Using MACE-MPA-0 in MACE 0.3.16, I looked for the biaxial strain in the (001) plane at which the volume per atom of HfO2 (P2_1/c) equals 11.553 Å³ to within 0.010 Å³. The settings available to me were limited to -2.25, -1.5, -0.75 and 0 %.

At 0 %, the result is 11.754 Å³. So far the value was too high. It is well established that stretching a crystal usually gives it more volume, so the next setting to try was -1.5 %, and it gave 11.556 Å³. This falls within the tolerance, and I stopped there.